The density of BaCaF4 (P4/mmm) should reach 4.05 g/cm³ within 0.01 g/cm³. The biaxial strain in the (001) plane is varied to find the point. Method: r2SCAN, program: GPAW. The choice is limited to 0, +1, +2 and +3 %. Runs at other settings are not possible.

The first run is at +1 %. It gives 4.16 g/cm³.

Stretching a crystal usually lowers its density. The value so far is too high. So +3 % is tried next. It gives 4.06 g/cm³. The target was 4.05 g/cm³. This result is within the tolerance. No further runs are needed.